This study addressed the volume per atom required for a pressure of -0.4 GPa in MgO (CsCl type), within 0.6 GPa. The pressure was calculated with PBEsol using VASP. Only the settings 8.033, 8.763, 9.027 and 9.132 Å³ were available for the calculations.

The starting point was 8.763 Å³, with a result of 6.1 GPa. Because a smaller volume means a higher pressure and the last result was too high, the search proceeded to 9.027 Å³. This run gave 1.0 GPa. Drawing a straight line through the last two points gave an estimate of about 9.10 Å³. The nearest available setting was 9.132 Å³, which gave -0.6 GPa. The result was accordingly accepted as matching the target of -0.4 GPa, and the search was stopped.